The aim is to find the strain along [110] under uniaxial stress at which the longitudinal speed of sound of MgSe (rock salt) reaches 5.47 km/s, within 0.01 km/s. Calculations with PBEsol in Quantum ESPRESSO are used to answer this. At settings other than -1.5, 0, +1.5 and +3 %, no runs could be done.

The search begins at +1.5 %, and the result there is 5.36 km/s. This is too low, and one run does not show which way to go, so a second run is made at +3 %. It gives 5.30 km/s. A straight line through the last two runs reaches the target at about −1.2 %. The nearest available setting is −1.5 %, which gives 5.47 km/s. The difference from the target is within the tolerance, and the search was complete after three runs.